Here the question is which of 12 crystals of space group Pm-3m gives an isotopically pure lattice thermal conductivity at 300 K of 8 W/(m K). A deviation of 1 W/(m K) is allowed. The isotopically pure lattice thermal conductivity at 300 K is calculated candidate by candidate, using PBEsol in Quantum ESPRESSO 7.5. The mean atomic mass is already available for all candidates. The table gives it.

```
candidate  mean atomic mass (u)
Na3TeF                    43.11
SrCa3S4                   42.01
Li8SeS3                   19.22
Li8Se3S                   27.04
Mg3NF3                    20.56
K3TeF                     52.78
Ca3SbN                    51.20
Mg3ZnO4                   25.29
CaMg3O4                   22.12
Ca3PCl3                   36.79
Ca3BiN                    68.64
Sr3SbN                    79.73
```

Among crystals of space group Pm-3m, a higher mean atomic mass mostly goes with a lower isotopically pure lattice thermal conductivity at 300 K. Earlier results show this. We use it to pick the next candidate.

The first calculation is for Ca3BiN. It gives an isotopically pure lattice thermal conductivity at 300 K of 5 W/(m K).

The value falls short. So the search moves to a lower mean atomic mass. Next is K3TeF, with 52.78 u. It yields 1 W/(m K).

This step went the wrong way. K3TeF was chosen for its mean atomic mass, but the result moved away. The mean atomic mass alone does not decide. The search continues. We need a higher value, so we move to a lower mean atomic mass. Ca3PCl3 has 36.79 u and gives 4 W/(m K).

Too low. The next candidate needs a lower mean atomic mass. That is Mg3ZnO4, at 25.29 u. Its result is 22 W/(m K).

The last two results define a straight line. That line meets the target at a mean atomic mass near 34.23 u. So Li8Se3S is next, at 27.04 u. It yields 7 W/(m K).

This crystal meets the target of 8 W/(m K). The search is complete.